For Al3GaAs3P (R3m), the task is to find the biaxial strain in the (0001) plane at which the minimum direct gap comes to 1.396 eV, give or take 0.020 eV. The runs were done with PBE in Quantum ESPRESSO. Since the calculations can only be done at -2, -1, 0, +1 and +2 %, the question really comes down to which of these settings gets closest.

I started at 0 %, which gives 1.258 eV. Since the result falls short and one run says nothing about the direction, the next step is simply a test at +2 %. That gives 0.995 eV. If the value changed linearly, the target would be reached near -1.0 %. So the next run is at -1 %, the nearest setting available, giving 1.342 eV. The value moved toward the target, though not far enough. Going further, to -2 %, gives 1.402 eV. Since this is within the tolerance, the search is finished, with four runs in total.